Using HISS in the unnamed code, I calculated the Young's modulus for one candidate at a time, to find which of 15 crystals of four elements reaches 43.71 GPa within 10.00 GPa. From earlier calculations, the mean nearest-neighbour distance of every candidate is already known. The values are as follows.

| candidate | mean nearest-neighbour distance (Å) |
|---|---|
| HfVSn2O8 (Immm) | 1.9760 |
| TiZn2GeO6 (R3) | 1.8849 |
| Ti4NiPt3Ge4 (P-43m) | 2.4776 |
| Nb3V3CoRh (R3) | 2.4826 |
| Ca6SiGeO2 (P4/mmm) | 2.5442 |
| Mg2GaAgTe4 (I-42m) | 2.6851 |
| SiGeSn2O8 (I-4m2) | 1.7356 |
| NaZn2AlTe4 (I-42m) | 2.6697 |
| Sr2NiCuAs2 (P-6m2) | 2.6672 |
| LuScV2O8 (I-4m2) | 1.7682 |
| Ti2NiPtGe2 (P-4m2) | 2.4581 |
| Al2Cu2SeS3 (C2) | 2.2876 |
| NiCuPd4Sn2 (Pmmm) | 2.6915 |
| Ti4Ni3PtGe4 (P-43m) | 2.4389 |
| LiGa2AgSe4 (I-4) | 2.4520 |

For crystals of four elements, earlier results indicate that the Young's modulus is mostly lower where the mean nearest-neighbour distance is larger. The choice of candidates followed this. For Ca6SiGeO2, the first candidate, the result was 134.28 GPa. Since this exceeds the target, I turned to a crystal with a larger mean nearest-neighbour distance, namely Mg2GaAgTe4 (2.6851 Å), and obtained 42.52 GPa. This is the crystal I was looking for, so the search ends here.